Search over share of Ti replaced by Hf for a target lattice parameter c in Ti2CO (R-3m)

The following runs, performed with PET-OMat-S in UPET 0.3.1, seek the share of Ti replaced by Hf that brings the lattice parameter c of Ti2CO (R-3m) to 15.3282 Å, with a tolerance of 0.0100 Å. Calculations are available only at the following settings: 0, 7.14, 12.5 and 25 %.

At 25 %, the initial calculation yields 15.4672 Å. At the extreme setting used first, the value was too high. This leaves only the settings on one side to be tried. The run at 12.5 % gives 15.3990 Å. The change went the right way but fell short of the target. The setting is therefore moved further, to 7.14 %, where the result is 15.3225 Å. The deviation from the target is within the tolerance, and the search stops here.